## Locating a prescribed elastic constant C44 among crystals of space group P-43m

We seek, among 9 crystals of space group P-43m, one whose elastic constant C44 is 68 GPa within 1 GPa, calculating the elastic constant C44 of one candidate at a time with PET-OMat-S in UPET 0.3.1.

The table lists the volume per atom of each candidate as obtained in earlier calculations.

| candidate | volume per atom (Å³) |
|---|---|
| Zn4SeS3 | 21.02 |
| ZnBe3Se4 | 18.86 |
| Mg4TeSe3 | 28.73 |
| Hg4SeS3 | 27.92 |
| Cd4SeS3 | 27.05 |
| TiSi3Ge4 | 23.15 |
| Ti3SnC4 | 14.10 |
| Sc3GaN4 | 13.93 |
| Sn3As4 | 29.12 |

The choice is guided by earlier results for crystals of space group P-43m, in which those with a larger volume per atom mostly have a lower elastic constant C44.

Run 1, Ti3SnC4: 51 GPa.

The result falls short of the target. Next: Sc3GaN4, whose volume per atom is smaller (13.93 Å³). Result: 68 GPa.

This crystal is the one sought, and the search ends.